The lattice parameter a of Si2SnO6 (C2) should come to 8.580 Å, within 0.080 Å. The question is which pressure achieves this. Runs with LDA in VASP are used to find out. The search is limited to 0, 4, 8 and 16 GPa. Runs cannot be made at any other setting.

The opening run uses 0 GPa. It yields 9.036 Å. So far the result is too high. Since pressure usually shortens the lattice parameters, the search moves to 8 GPa. That run gives 7.791 Å. The last two runs suggest, on a straight line, a setting of about 2.9 GPa. The nearest available one is 4 GPa. At 4 GPa, the value is 8.541 Å. That is close enough to 8.580 Å. No further runs are needed.

All runs are collected below. The order is the order of calculation.

```
pressure (GPa)  a (Å)
0               9.036
8               7.791
4               8.541
```